For ZrHfPb2O6 (R3m), the effective hole mass is to be brought to 1.005 mₑ, within 0.004 mₑ, by varying the strain along [0001] under uniaxial stress. Calculations with GLLB-SC in GPAW supply the values. Prior to the calculations, each structure was relaxed using r2SCAN. Only the settings -0.8, 0, +0.8 and +1.6 % can be computed.

The search begins at 0 %, which gives 0.972 mₑ. This is too low, and one run does not show which direction to take. A second run at +1.6 % gives 1.007 mₑ. With the target at 1.005 mₑ, the result falls within the tolerance. The search therefore stops.